**Data on TaCr5N6 (P-6m2): biaxial strain in the (0001) plane and the resulting density of states near the Fermi level**

The question is which biaxial strain in the (0001) plane gives TaCr5N6 (P-6m2) a density of states near the Fermi level of 0.714 states/eV per atom, within 0.009 states/eV per atom. It is answered by calculations with r2SCAN, carried out in VASP. Each structure had first been relaxed with PBE. Calculations are available only at the following settings: -3, -1.5, 0, +1.5 and +3 %.

The first setting tried is 0 %, and the value there is 0.671 states/eV per atom.

Too low so far. To find out which way to move, a second run is made at -1.5 %, and it yields 0.626 states/eV per atom.

A linear estimate from the last two runs puts the target at about +1.4 %. The closest setting available is +1.5 %, and it gives 0.718 states/eV per atom.

The result agrees with the target of 0.714 states/eV per atom within the tolerance, so the search stops here.